Using LDA in SIESTA, we calculate the density of one candidate at a time, looking among 15 crystals of space group R3m for one that gives 5.4 g/cm³ within 0.1 g/cm³.

Each candidate's mean atomic mass is known in advance and appears in the table.

```
candidate	mean atomic mass (u)
Ga4InAs2P3	63.6
Zn2PBr	60.4
InBi2SbSe6	112.8
Hf2Si3GeC4	56.2
SiSnPbC	91.5
CuScO2	35.1
MgCrPCl	35.7
GaInSb2	107.0
ScGeBiTe4	119.6
CuI	95.2
In4As3P	89.4
BiSbTe2Se	133.0
ScSb3Te5S	108.0
HfTa2NbC4	85.2
Ga5As4N	66.2
```

Earlier results tell us something helpful about crystals of space group R3m: those with a higher mean atomic mass mostly have a higher density. We let this guide the search. First up is BiSbTe2Se, for which we obtain 7.3 g/cm³. The result is above the target. Following the rule of thumb, we move to a lower mean atomic mass and choose GaInSb2 (107.0 u), which gives 5.7 g/cm³. To bring the value down toward the target, we try CuI, with a lower mean atomic mass of 95.2 u. The result is 6.1 g/cm³. Against our expectation, CuI gives a result further from the target. Clearly more than the mean atomic mass matters here, and we carry on. We are above the target, so we go to In4As3P, whose mean atomic mass of 89.4 u is lower. This gives 5.5 g/cm³. This lies within the tolerance, so the search ends with this crystal.